I looked for the strain along [010] under uniaxial stress that gives ZnCdSeS (Pm) a transverse strain of -0.6 %, allowing 0.1 % either way. The calculations use PBE in VASP. The available runs cover -2, -1, +1 and +2 % and nothing in between.

Starting at +1 %, I obtain -0.3 %. With the value too high, I used what is known from physics: a crystal that is stretched in one direction usually shrinks across it. That pointed me to +2 %, and the run gave -0.6 %. That is close enough, so no further runs were needed.